This search looks among 11 crystals of space group P-43m that contain antimony for one with a Grüneisen parameter of 1.61, within 0.05. Candidates are calculated one by one with PBEsol in VASP 6.6.1.

The table below shows the formation energy for each candidate. The values come from earlier calculations.

```
candidate    formation energy (eV/atom)
Mg4Ag4Bi3Sb                      -0.174
In4SbAs3                         -0.147
AlIn3Sb4                         -0.077
Mg4Ag3PdSb4                      -0.365
Y3ScPt4Sb4                       -1.218
Nb3VFe4Sb4                       -0.371
Al4Sb3As                         -0.168
In4Sb3P                          -0.076
Mg4Ag4Sb3As                      -0.242
Al4Sb3P                          -0.181
Sc4NiPd3Sb4                      -1.035
```

For crystals of space group P-43m that contain antimony, earlier results link the formation energy and the Grüneisen parameter. A higher formation energy mostly means a smaller Grüneisen parameter. The choice of candidates follows this rule.

First, AlIn3Sb4 is calculated. The result is 0.56. The value falls short of the target. Sc4NiPd3Sb4, whose formation energy is lower at -1.035 eV/atom, is calculated next. It gives 1.68. The result is above the target. The next choice is Nb3VFe4Sb4, with a higher formation energy of -0.371 eV/atom. It gives 1.64. This matches the target of 1.61. The search stops with this crystal.